Looking among crystals that contain arsenic for one with the wanted elastic constant C11

Among 10 crystals that contain arsenic, I looked for one with an elastic constant C11 of 142.88 GPa to within 4.00 GPa. The calculations were done with PET-OMat-S in UPET 0.3.1, one candidate at a time.

Here is the mean nearest-neighbour distance of each candidate, as known from earlier calculations:

```
candidate,mean nearest-neighbour distance (Å)
Al2Ga6AsP7 (P3m1),2.39
Sn6SbAs3 (R-3m),2.96
KMgAs (P6_3mc),2.89
Al4Sb3As (P-43m),2.59
Mg4PbAs2P2 (P4/mmm),2.66
Al4AsP3 (P3m1),2.40
Al4Ga3As2N5 (R3m),2.06
Mg3V2As3 (R32),2.65
BaLa3As3S (P-6m2),2.98
MnRhBiAs (P3m1),2.60
```

Earlier results for crystals that contain arsenic show that those with a larger mean nearest-neighbour distance mostly have a lower elastic constant C11, so I used that to guide the choice.

The first candidate was Al4Ga3As2N5, with an elastic constant C11 of 189.87 GPa. That is too high, so the next candidate has a larger mean nearest-neighbour distance: Al2Ga6AsP7, with 2.39 Å. It gave 143.62 GPa. Since that is close enough to 142.88 GPa, this crystal is the one the search was meant to find, and the search ends after two runs.